## Screening crystals of three elements by density of states near the Fermi level

Which of these 12 crystals of three elements has a density of states near the Fermi level of 0.382 states/eV per atom, to within 0.010 states/eV per atom? We find out by calculating candidates one after another with SCAN in GPAW. Before these calculations, the structures were relaxed with a different method, rev-vdW-DF2.

Here is the known mean atomic mass for every candidate.

| candidate | structure | mean atomic mass (u) |
|---|---|---|
| TaWS4 | P-6m2 | 82.2 |
| CdSnTe2 | P4mm | 121.6 |
| GaAuO2 | P4mm | 74.7 |
| ReWTe4 | P-6m2 | 146.7 |
| BSbN2 | Cmm2 | 40.1 |
| ReTeS | P-6m2 | 115.3 |
| SiPb3C2 | P3m1 | 112.3 |
| NbMoTe4 | P-6m2 | 116.5 |
| Ga2Ge2S5 | P-3m1 | 49.4 |
| ReWSe4 | P-6m2 | 114.3 |
| Cu2AsCl | P4mm | 59.4 |
| ReWS4 | P-6m2 | 83.0 |

Earlier results for crystals of three elements show that a higher mean atomic mass mostly goes with a higher density of states near the Fermi level. We use that to guide the choice.

For the first candidate, ReTeS, the density of states near the Fermi level is 0.774 states/eV per atom. The result is above target, so a lower mean atomic mass is called for. BSbN2 has 40.1 u and comes out at 0.346 states/eV per atom. A linear estimate from the last two points lands at about 46.4 u for mean atomic mass. The closest remaining candidate is Ga2Ge2S5 (49.4 u), which gives 0.081 states/eV per atom. Ga2Ge2S5 moved us further from the target, contrary to the rule of thumb. So mean atomic mass alone does not decide it, and we continue. Since the value is too low, we try SiPb3C2, which has a higher mean atomic mass of 112.3 u. Result: 0.289 states/eV per atom. Too low. Next is ReWSe4, whose mean atomic mass is higher at 114.3 u, and it gives 0.382 states/eV per atom. This crystal fits the requirement, which wraps up the search after five runs.